This search looked among 10 crystals that contain tantalum for one with a density of states near the Fermi level of 0.324 states/eV per atom, within 0.010 states/eV per atom. Candidates were calculated one after another using r2SCAN+SOC in the unnamed code. The structures used here had first been relaxed with r2SCAN. The mean atomic mass of every candidate was already known and is listed below.

| candidate | structure | mean atomic mass (u) |
|---|---|---|
| Ta2N | P-31m | 125 |
| Ta2F | Fmmm | 127 |
| TaPtMo2 | P4_2/mmc | 142 |
| TaPt2Mo | Pmm2 | 167 |
| Ta2Ni3 | P4/nmm | 108 |
| Ta2NbW5 | I4/mmm | 172 |
| Ta5W4Mo | P4/mmm | 174 |
| Ta2SiC | Pmmn | 100 |
| TaSi2 | P6_222 | 79 |
| HfTaNb2N4 | P4mm | 75 |

For crystals that contain tantalum, earlier results indicated that the density of states near the Fermi level is mostly higher where the mean atomic mass is higher. This was used to pick candidates.

1. The search began with Ta2Ni3, whose density of states near the Fermi level came out as 0.435 states/eV per atom.
2. Being too high, this pointed to a crystal with a lower mean atomic mass. The choice was Ta2SiC, with 100 u, and it gave 0.456 states/eV per atom.
3. Ta2SiC did not follow the rule of thumb, and its result lay further from the target. The mean atomic mass was thus not all that counted, and the search went on. Since the value was too high, TaSi2 was calculated next, as its mean atomic mass of 79 u was lower. The result was 0.329 states/eV per atom.

This crystal satisfied the target within the tolerance, and no further candidates were checked.